For AlRu (CsCl type), the task is to find the share of Al replaced by Sb at which the distance to the site's neighbours comes to 2.6171 Å, give or take 0.0020 Å. The runs were done with HSE06 in the unnamed plane-wave code. Since the calculations can only be done at 0, 6.25, 12.5 and 25 %, the question really comes down to which of these settings gets closest.

At 12.5 %, the starting point, the result is 2.6140 Å. Too low so far. To see which way the value moves, a second run was made at 6.25 %, with the result 2.5989 Å.

That was the wrong direction. On the other side, at 25 %, the value is 2.6184 Å. This is close enough to the target of 2.6171 Å, and the search ends after three runs.